Tuning the mean nearest-neighbour distance of GaSe (R3m) through the pressure

At which pressure does the mean nearest-neighbour distance of GaSe (R3m) come to 2.4091 Å, within 0.0020 Å? Calculations with vdW-DF3-opt1 in Quantum ESPRESSO answer this. Results are available for 0, 1.5, 3 and 4.5 GPa, and nowhere in between.

At 0 GPa, the starting run gives 2.4507 Å.
So far the result is too high, and pressure usually brings the atoms closer together. This points to 1.5 GPa as the next setting. It gives 2.4358 Å.
A straight line through the last two runs reaches the target at about 4.2 GPa. The nearest available setting is 4.5 GPa, which gives 2.4092 Å.
That is within the tolerance. The setting sought is 4.5 GPa, with 2.4092 Å, found after three runs.